One by one, 13 crystals of space group P4mm can be calculated with MACE-MPA-0 in MACE. The question is which of them has an elastic constant C11 of 110.43 GPa, within 10.00 GPa.

Earlier calculations give the volume per atom of each candidate, as listed below.

```
candidate,volume per atom (Å³)
LiLaAu4Ge4,21.343
NaNb2BiO6,13.537
ScVMnCo,13.562
Mn3GaFe3Ge,12.423
Al9NiAgIr,14.845
AlNiRuMo,13.517
AlCoRuSn,14.340
LiLaCu4Ge4,17.792
NbCr2WN2,11.048
Zr2VMoN4,11.230
Th2BiIO2,22.524
TiIr3Ru3Mo,14.558
FeCo2Ni4Pt,11.742
```

A pattern from earlier results for crystals of space group P4mm helps here: those whose volume per atom is larger mostly have an elastic constant C11 that is lower.

1. The search starts with NbCr2WN2, whose elastic constant C11 turns out to be 439.73 GPa.
2. That is too high, so the next candidate should have a larger volume per atom: LiLaAu4Ge4, at 21.343 Å³. It gives 95.69 GPa.
3. The value is below the target, so the next choice is LiLaCu4Ge4, with a smaller volume per atom of 17.792 Å³, and it gives 114.72 GPa.

The value lies within the tolerance, which makes this crystal the answer to the search.